## Searching among crystals of space group P4mm for a target formation energy

We search among 14 crystals of space group P4mm for a crystal with a formation energy of -2.2076 eV/atom, within 0.1000 eV/atom. We calculate the formation energy for one candidate at a time with r2SCAN+rVV10 in the unnamed code.

We list the mean nearest-neighbour distance of all candidates, taken from earlier calculations, in the table below.

\begin{tabular}{lr}
\hline
candidate & mean nearest-neighbour distance (Å) \\
\hline
InCuCl2F2 & 2.2852 \\
SrTiO3 & 2.0827 \\
GeSnPb2F8 & 2.2235 \\
Ba2ZrTiO6 & 2.1386 \\
ZrTaNbRu3 & 2.7159 \\
CdGeSe2 & 2.7206 \\
Ca2GeSnF8 & 2.1554 \\
CdSnSe2 & 2.7416 \\
ZrTiPb2O6 & 2.0360 \\
TaNbRu3W & 2.6683 \\
CdPbSe2 & 2.7676 \\
BaSnO2 & 2.3128 \\
GeSnO2 & 2.1074 \\
CaSnO2 & 2.1825 \\
\hline
\end{tabular}

Among crystals of space group P4mm, earlier results indicate that the mean nearest-neighbour distance and the formation energy mostly rise together, with a larger mean nearest-neighbour distance pointing to a higher formation energy. This guides the search.

CdPbSe2 comes first, with a calculated formation energy of -0.4225 eV/atom. This is too high, so we turn to a crystal with a smaller mean nearest-neighbour distance: BaSnO2, with a mean nearest-neighbour distance of 2.3128 Å, gives -2.1408 eV/atom. This crystal is therefore the one we look for, and the search ends.